### Finding the biaxial strain in the (0001) plane at which FeNiPt (P3m1) reaches a target density

The aim here is to find the biaxial strain in the (0001) plane at which the density of FeNiPt (P3m1) equals 13.31 g/cm³ to within 0.01 g/cm³. The calculations use PBE as implemented in VASP. Calculations are available only at -1.5, -1, -0.5 and 0 %.

The first run, at 0 %, gives 13.06 g/cm³. So far the value is too low. It is known that stretching a crystal usually lowers its density. The next run accordingly used -0.5 % and obtained 13.14 g/cm³. A straight line through the previous two results crosses the target at about -1.56 %. Taking the nearest available setting, -1.5 %, yields 13.31 g/cm³. The value falls within the tolerance, which ends the search after three runs.